Target: an electron affinity of 4.46 eV for AlAs (zinc blende), to within 0.03 eV. Variable: thickness of a film with (110) faces. Calculations: r2SCAN, VASP 6.6.1. The calculations used structures previously relaxed with PBEsol. Calculations are available only at 6, 10, 14.1 and 18.1 Å.

Run 1: 18.1 Å, result 4.38 eV. The value from the first run, taken at the outermost setting, was too low. This left one side of the range open, and 14.1 Å was tried next, with the result 4.48 eV. This meets the target within the tolerance. No further runs were made.